We look among 12 crystals that contain iridium for one with a formation energy of -2.21 eV/atom, within 0.04 eV/atom. Each candidate is calculated separately with PBEsol in VASP.

The table lists the mean atomic mass of the candidates, which is known in advance.

| candidate | structure | mean atomic mass (u) |
|---|---|---|
| PdIr | P4/mmm | 149.32 |
| Sr4IrSbO8 | C2/m | 56.60 |
| MnAl2Ir | P4/mmm | 75.28 |
| Be2AlGaIr4 | R-3m | 110.45 |
| Co6Ir | R-3 | 77.97 |
| CoPdIrRuSi8 | Pmm2 | 56.94 |
| Ir3RuSi3Ge | R3 | 104.33 |
| YMgIr | Imma | 101.81 |
| NiIrSi2 | P4mm | 76.77 |
| NiIr | P-3m1 | 125.46 |
| IrO2 | Pa-3 | 74.74 |
| Cu5Ir | R-3m | 84.99 |

Among crystals that contain iridium, a higher mean atomic mass has so far mostly gone with a higher formation energy. This guides the choice of the next candidate.

Our first candidate, MnAl2Ir, gives -0.59 eV/atom. That is too high, so the next candidate has a lower mean atomic mass: Sr4IrSbO8, with 56.60 u. It gives -2.22 eV/atom. That makes it the crystal we set out to find.